# Tuning the mean nearest-neighbour distance of Al3Ga5Se8 (P3m1) by biaxial strain in the (0001) plane

For Al3Ga5Se8 (P3m1), the mean nearest-neighbour distance should reach 2.429 Å, give or take 0.002 Å. The setting varied is the biaxial strain in the (0001) plane, and each run uses r2SCAN+D3(BJ) in the unnamed plane-wave code. Runs are available only at the following settings: -2, -1, 0, +1 and +2 %.

At 0 %, the starting point, the result is 2.448 Å. Going to -1 % is the natural next step, because the value is too high and stretching a crystal usually moves its atoms apart. The run at -1 % gives 2.438 Å. The last two runs, joined by a straight line, give an estimate of about -1.9 %. The next run therefore goes to -2 %, the nearest available setting, giving 2.429 Å. The result lies within the tolerance, and the search is finished.